Which of 9 crystals that contain cadmium has a maximum zone-centre phonon frequency without LO shift of 315.27 cm⁻¹ within 10.00 cm⁻¹? The maximum zone-centre phonon frequency without LO shift is calculated with PBE in GPAW 26.7.0, one candidate at a time. The volume per atom of each candidate, known from earlier calculations, is listed below.

| candidate | structure | volume per atom (Å³) |
|---|---|---|
| Cd3SnSe2S2 | P3m1 | 29.53 |
| CdS | zinc blende | 25.88 |
| CsCdIF2 | Pmmm | 27.74 |
| CdSe | zinc blende | 29.56 |
| BaCd | CsCl type | 38.83 |
| Mg2CdN2 | P-3m1 | 12.99 |
| MgCdS2 | P3m1 | 24.46 |
| Cd2HgTe2Se | P3m1 | 34.04 |
| CdPdO2 | Pmna | 14.57 |

For crystals that contain cadmium, earlier results indicate that the maximum zone-centre phonon frequency without LO shift is mostly lower where the volume per atom is larger. This guides the choice.

We start with CsCdIF2, whose maximum zone-centre phonon frequency without LO shift comes out as 301.93 cm⁻¹. The value falls short of the target, so CdS, with a smaller volume per atom of 25.88 Å³, comes next and gives 217.32 cm⁻¹. The result for CdS runs against the rule of thumb and lies further from the target, so more than the volume per atom matters. We continue. Being too low, the result calls for a smaller volume per atom. MgCdS2, with 24.46 Å³, gives 316.44 cm⁻¹. The search therefore ends here, with this crystal as the one sought.